A target minimum direct gap among crystals that contain oxygen

Which of 12 crystals that contain oxygen has a minimum direct gap of 1.0 eV, within 0.1 eV? We calculate the minimum direct gap for one candidate at a time, with revPBE+D3(BJ) in CP2K. The geometries are those relaxed with PBE, not with the method used for the values.

Each candidate comes with a known mean atomic mass, listed below.

```
candidate  structure  mean atomic mass (u)
MgZnIn4O8      F-43m                 48.35
Zn3CdO4           Pm                 46.57
Mg5ZnO6         C2/m                 23.57
SiO2              C2                 20.03
Ba2PbO4       I4/mmm                 77.98
Ga3InO6           Cm                 42.00
Mg7ZnO8         P2/m                 22.72
GaInO3          C2/m                 46.51
CaZn3O4           Pm                 37.53
Mg6ZnO7         R-3m                 23.09
AlGaO3           R-3                 28.94
SrHgTeO         Cmcm                107.95
```

Earlier data on crystals that contain oxygen show a trend. Those with a higher mean atomic mass mostly have a smaller minimum direct gap. We let this trend guide the search. The search begins with Mg5ZnO6, at a minimum direct gap of 3.5 eV. We need a lower value, so we move to a higher mean atomic mass. MgZnIn4O8 has 48.35 u and gives 1.5 eV. The result lies above the target. The next candidate needs a higher mean atomic mass. We take Ba2PbO4 (77.98 u) and get 1.4 eV. This is too high. So we pick a crystal with a higher mean atomic mass: SrHgTeO, with 107.95 u. It gives 0.2 eV. Compare the remaining candidates with the range from 77.98 u to 107.95 u. The results so far and the search rule put the wanted mean atomic mass inside this range. No untried candidate lies inside it. The search therefore ends without a result. Of the crystals computed, Ba2PbO4 gives the closest value, 1.4 eV.